At which biaxial strain in the (100) plane the volume per atom of MgZn3O4 (I-42m) reaches 12.29 Å³, within 0.01 Å³, is determined below by a series of PET-OMat-S calculations in UPET 0.3.1. The available runs are restricted to the settings -1.5, -0.75, 0, +0.75 and +1.5 %.

The search starts at 0 %, where the result is 12.35 Å³. As the current value is too high and stretching a crystal usually gives it more volume, the search moves to −1.5 %. The result there is 12.23 Å³. From the last two runs, a linear estimate puts the target at approximately −0.75 %. The next run is therefore at −0.75 %, the nearest setting available, and gives 12.29 Å³. The value is within the tolerance of the target, so the search stops here, after three runs in total.